This section asks which biaxial strain in the (001) plane gives VMn2BiO7 (Cm) a band gap of 0.668 eV, within 0.010 eV, and answers it with PBE calculations in Quantum ESPRESSO. Calculations can be done at -2, -1, 0, +1 and +2 % and at no other setting.

The search begins at 0 %, with a result of 0.605 eV.

With the value too low and the direction unknown after one run, the next run is at -1 %. It yields 0.663 eV.

This agrees with 0.668 eV to within the tolerance, and the search is complete.